At what pressure does the lattice parameter a of Al5GaAs3P3 (P3m1) come to 3.9143 Å, within a tolerance of 0.0030 Å? Calculations with r2SCAN in VASP are used to find out. For this question the available runs cover 0, 1, 2 and 4 GPa only.

The first run, at 0 GPa, gives 3.9393 Å. The value so far is too high, and since pressure usually shortens the lattice parameters, the next setting to try is 2 GPa, which gives 3.9091 Å. The target lies between the results at 0 GPa and 2 GPa, so the next run is at 1 GPa, between the two, and gives 3.9238 Å. This search does not end in a match. The results for the neighbouring settings 1 GPa and 2 GPa lie on either side of the target of 3.9143 Å, each outside the tolerance. The nearer is 2 GPa at 3.9091 Å. By linear interpolation, the target corresponds to about 1.6 GPa.

For reference, every run mentioned so far appears below, in the sequence in which it was performed.

| pressure (GPa) | a (Å) |
|---|---|
| 0 | 3.9393 |
| 2 | 3.9091 |
| 1 | 3.9238 |